Tuning the lattice parameter a of FeNi (P4/mmm) by pressure

We run SevenNet with SevenNet-l3i5 at several values of the pressure until the lattice parameter a of FeNi (P4/mmm) lies within 0.004 Å of 2.472 Å. We restrict the calculations to the settings 0, 5, 10 and 15 GPa, since the setup admits no others.

The first run, at 0 GPa, gives 2.504 Å.

So far the value is too high. We know that pressure usually shortens the lattice parameters. The next run therefore uses 10 GPa and returns 2.464 Å.

We narrow the range between 0 GPa and 10 GPa with a run at 5 GPa. It yields 2.484 Å.

Between the adjacent settings 5 GPa and 10 GPa the result passes the target of 2.472 Å, but neither value is close enough. The best available is 10 GPa, which gives 2.464 Å. A linear estimate puts the target at about 8.0 GPa.